Here, 13 crystals that contain magnesium are candidates. One of them should have a minimum direct gap of 4.42 eV, within 0.10 eV. The candidates are calculated one by one with HSE06, using VASP. Relaxation of the structures was done beforehand, with r2SCAN. The mean atomic mass of each candidate is available beforehand. It is shown here.

```
candidate	mean atomic mass (u)
MgZn3O4 (R-3m)	35.6
Mg4Hg2TeSe5 (P3m1)	85.1
Mg2Zn2SeS3 (P3m1)	44.3
MgGeSnS3 (P3m1)	52.0
MgZnSe2 (P-4m2)	61.9
MgCN2 (R-3m)	16.1
Mg3Zn3Te5S (P3m1)	78.3
MgZn2SeS2 (I-4m2)	49.7
Ba2MgWO6 (Fm-3m)	57.9
MgZnSe2 (R3m)	61.9
Mg3SeS2 (Cm)	36.0
CaMg2Bi2 (P-3m1)	101.3
Mg3ZnO4 (P-43m)	25.3
```

Among crystals that contain magnesium, a higher mean atomic mass has mostly been found together with a smaller minimum direct gap. The choice of candidates is guided by this.

For Ba2MgWO6, taken first, a minimum direct gap of 4.19 eV is found. Too low a value is found. Next comes MgGeSnS3, whose mean atomic mass is lower, at 52.0 u. The result is 0.83 eV. The result for MgGeSnS3 moved away from the target. This goes against the rule of thumb. So the mean atomic mass is not all that counts. The search is continued. To bring the value up, MgCN2 is chosen for its lower mean atomic mass (16.1 u). Result: 5.93 eV. By a linear estimate, a mean atomic mass of about 26.7 u is needed. The closest remaining candidate is Mg3ZnO4 (25.3 u). The result is 4.46 eV. With this crystal, the search is complete after four runs.